# Selection of crystals of three elements by maximum zone-centre phonon frequency without LO shift

The search seeks, among 9 crystals of three elements, one with a maximum zone-centre phonon frequency without LO shift of 224 cm⁻¹ to within 20 cm⁻¹, calculating each candidate in turn with SevenNet-0 in SevenNet. The mean atomic mass of each candidate is already known:

| candidate | structure | mean atomic mass (u) |
|---|---|---|
| Ti3TaC4 | Pm-3m | 46.6 |
| CuBiTe2 | R-3m | 131.9 |
| ScGaO3 | cubic perovskite | 32.5 |
| CoNiSi4 | P4/mmm | 38.3 |
| NaCuHg | P-6m2 | 95.7 |
| TaNbMo4 | F-43m | 109.6 |
| ZnNiTe2 | R3m | 94.8 |
| Ag3HBr2 | P-3m1 | 80.7 |
| Mg5Cu2O7 | C2/m | 25.8 |

Earlier results for crystals of three elements show that those with a higher mean atomic mass mostly have a lower maximum zone-centre phonon frequency without LO shift, which guides the choice of candidates. Calculation begins with Ti3TaC4, whose maximum zone-centre phonon frequency without LO shift is 640 cm⁻¹. Too high, so the search turns to a higher mean atomic mass, choosing CuBiTe2 (131.9 u), which gives 121 cm⁻¹. From the last two results, a linear estimate gives a mean atomic mass of about 115.0 u. The closest candidate left is TaNbMo4 (109.6 u), which gives 269 cm⁻¹. The results so far and the search rule place the sought crystal at a mean atomic mass between 109.6 u and 131.9 u, but none of the remaining candidates falls in this range. The closest result, 269 cm⁻¹, was obtained for TaNbMo4.